We want the biaxial strain in the (0001) plane at which LaAl2BiO6 (R32) has an in-plane stress of -3.508 GPa. A deviation of up to 0.600 GPa is acceptable. The calculations use PET-OMAD-S in UPET 0.3.1. Runs are available only at -1.5, -0.75, +0.75 and +1.5 %.

The starting point is -1.5 %. There the value is -6.697 GPa. So far the value is too low. We know that more stretching needs more tensile stress. The search therefore moves to -0.75 %. The result is -3.402 GPa. This meets the target within the tolerance. The search took two runs.